Finding a crystal with a set band gap among crystals of space group I-42d

The task is to find which of 14 crystals of space group I-42d has a band gap of 2.172 eV, within 0.200 eV. The band gap is calculated for one candidate at a time, with HSE06 in VASP. Before these calculations, all structures were relaxed with PBEsol.

The following table gives the mean atomic mass of each candidate, known beforehand.

| candidate | mean atomic mass (u) |
|---|---|
| SiO2 | 20.03 |
| CuBTe2 | 82.39 |
| ZnSnAs2 | 83.48 |
| InAlN2 | 42.45 |
| LiGaSe2 | 58.65 |
| CuBS2 | 34.62 |
| Al2AsP | 39.96 |
| GaAgTe2 | 108.20 |
| Zn2GeO4 | 38.20 |
| AlCuS2 | 38.66 |
| AlCuSe2 | 62.12 |
| CuBO2 | 26.59 |
| CuBSe2 | 58.07 |
| LiPN2 | 16.48 |

Within crystals of space group I-42d, the band gap is mostly smaller where the mean atomic mass is higher. This rule from earlier results directs the search. The first candidate is Zn2GeO4. Its band gap comes out as 3.852 eV. Too high a value calls for a higher mean atomic mass. The next candidate is AlCuSe2, at 62.12 u. The result is 2.270 eV. The result matches the target of 2.172 eV within the tolerance. The search ends with this crystal.